Which of the crystals of three elements has the effective electron mass we are after?

Among 9 crystals of three elements, we calculate the effective electron mass of one candidate at a time with GLLB-SC in GPAW 26.7.0, looking for one within 0.02 mₑ of 0.32 mₑ. These calculations start from structures that had already been relaxed with another method, PBE.

Earlier calculations already give the band gap of each candidate, as listed below.

| candidate | structure | band gap (eV) |
|---|---|---|
| SiGeO4 | P2_1/c | 4.83 |
| Cd4SeS3 | P3m1 | 1.74 |
| TiSi5C6 | P3m1 | 1.76 |
| Na4AgCl5 | Immm | 5.20 |
| Ga3As2P | Cm | 1.17 |
| Ga3AlN4 | Pm | 3.62 |
| SrHfO3 | Amm2 | 6.80 |
| RbYS2 | R-3m | 4.60 |
| InPS4 | I-4 | 4.04 |

For crystals of three elements, earlier results show that band gap and effective electron mass tend to rise together: a larger band gap mostly means a larger effective electron mass. We use this to pick the next candidate. Our first calculation, for Ga3AlN4, gives 0.22 mₑ. The value lies below the target. A crystal with a larger band gap should help, so RbYS2 (4.60 eV) is next, giving 0.62 mₑ. Drawing a straight line through the last two points suggests a band gap of roughly 3.87 eV. The nearest remaining candidate is InPS4 (4.04 eV), which gives 0.48 mₑ. The trail ends here without a match. The pattern in the data points to a band gap somewhere between 3.62 eV and 4.04 eV, but no candidate that is still untested lies in that range. Of the crystals we did try, Ga3AlN4 came nearest, with 0.22 mₑ.